The task is to find the biaxial strain in the (0001) plane at which the volume per atom of Bi2Se (P-3m1) reaches 31.042 Å³, within 0.020 Å³. This is determined by calculations with r2SCAN+D3(BJ) in VASP. Permitted settings for the runs: -0.5, 0, +0.5 and +1 %.

A first calculation at 0 % yields 30.882 Å³.
The current result is too low. Since stretching a crystal usually gives it more volume, the next run uses +1 %, on the side this indicates. It gives 31.166 Å³.
A straight line through the last two runs reaches the target at about +0.56 %. The nearest available setting is +0.5 %, which gives 31.029 Å³.
The result is within the tolerance, so no further runs are needed. Total: three runs.